### Pressure required for a target density in KSi2BO6 (P2_12_12_1)

At which pressure does the density of KSi2BO6 (P2_12_12_1) come to 2.84 g/cm³, within 0.01 g/cm³? Calculations with r2SCAN+D3(BJ)-ATM in the unnamed plane-wave code are used to answer this. Only the following settings can be computed: 0, 1.5, 3 and 4.5 GPa.

Starting at 4.5 GPa, the result is 2.95 g/cm³.

The value so far is too high. Since pressure raises the density, the next setting is 3 GPa, which gives 2.90 g/cm³.

A linear estimate based on the last two runs gives roughly 1.2 GPa. The next run uses 1.5 GPa, nearest to that, and yields 2.84 g/cm³.

This is within the tolerance, and the search ends here.